## In search of the right biaxial strain in the (001) plane: the minimum direct gap of ZrTiO4 (I-4m2)

The aim here is to find the biaxial strain in the (001) plane at which ZrTiO4 (I-4m2) attains a minimum direct gap of 2.549 eV, to within 0.010 eV. The answer comes from calculations with PBEsol, run in VASP. Calculations are available only at the following settings: -1, 0, +1 and +2 %.

An initial run is made at +1 %, and it gives 2.463 eV.
The value falls short of the target. Since one point alone gives no direction, a further run follows at 0 %, yielding 2.517 eV.
Drawing a straight line through the last two points places the target near -0.6 %. The run is made at -1 %, the nearest possible setting, and returns 2.587 eV.
Between the neighbouring settings -1 % and 0 %, the results straddle 2.549 eV, and neither is close enough to count as a success. Of the two, 0 % comes nearer, giving 2.517 eV. A linear estimate places the target at roughly -0.5 %.